Finding a set band gap among crystals that contain nitrogen

Target: a band gap of 4.23 eV, within 0.20 eV. Candidates: 10 crystals that contain nitrogen. Each is calculated in turn with WC in PySCF. The crystal structures come from an earlier relaxation with PBE.

Known mean atomic mass for each candidate:

| candidate | structure | mean atomic mass (u) |
|---|---|---|
| GaN | wurtzite | 41.9 |
| ScAlN2 | P3m1 | 25.0 |
| ZrHfN2 | P-6m2 | 74.4 |
| ZrHf3N4 | Cmmm | 85.3 |
| ScAl3N4 | Pm-3m | 22.7 |
| TaNb2N3 | R32 | 68.1 |
| BN | zinc blende | 12.4 |
| Ta2NbN3 | R32 | 82.8 |
| InN | wurtzite | 64.4 |
| AlN | wurtzite | 20.5 |

For crystals that contain nitrogen, earlier results indicate that the band gap is mostly smaller where the mean atomic mass is higher. The search uses this to decide which candidate to try.

First candidate: GaN, with 1.57 eV.

Below the target. A lower mean atomic mass is needed, so AlN comes next, with 20.5 u. Its result is 4.21 eV.

That matches 4.23 eV. Search done after two runs.